We look for the biaxial strain in the (100) plane that brings the density of Zr3HfO8 (P-4m2) to 6.80 g/cm³, with a tolerance of 0.01 g/cm³, using PET-OMat-S calculations in UPET 0.3.1. The set of available settings is limited to 0, +0.75, +1.5 and +2.25 %.

A first run at 0 % yields 6.99 g/cm³.

The value so far is too high. Since stretching a crystal usually lowers its density, the next setting should be +0.75 %, which gives 6.93 g/cm³.

From a straight line through the two most recent points, the target lies near +2.37 %. At +2.25 %, the nearest available setting, the result is 6.80 g/cm³.

The target of 6.80 g/cm³ is met within the tolerance, and the search ends here.